### Finding the shear strain between [001] and [110] that gives KTaO3 (cubic perovskite) a chosen band gap

The aim is to find the shear strain between [001] and [110] at which the band gap of KTaO3 (cubic perovskite) reaches 2.548 eV, within 0.006 eV. Calculations with r2SCAN in the unnamed plane-wave code answer this. Runs could be carried out at 0, +1.8, +3.6 and +5.4 % and at no other setting.

The search begins at +1.8 %, which gives 2.588 eV. The value exceeds the target. A second setting, 0 %, is tried to see how the result responds. It gives 2.625 eV.

A linear estimate from the last two results points to about +3.7 %. The run at +3.6 %, the closest available setting, gives 2.545 eV. The result meets the target of 2.548 eV within the tolerance. No further run is needed, and the search ends after three runs.